### Which biaxial strain in the (0001) plane brings BeSe (wurtzite) to the target density?

This part looks for the biaxial strain in the (0001) plane that gives BeSe (wurtzite) a density of 4.15 g/cm³, within 0.02 g/cm³. All runs use PBE in SIESTA 5.4.2. The settings we can compute are limited to -3, -1.5, 0, +1.5 and +3 %.

Our first run is at 0 % and gives 4.21 g/cm³. So far the result is too high. We know that stretching a crystal usually lowers its density, and that points the search toward +1.5 %. The run with +1.5 % gave 4.14 g/cm³.

That is within the tolerance, so the search stops here. An interpolation between the runs suggests that exactly 4.15 g/cm³ corresponds to about +1.29 %.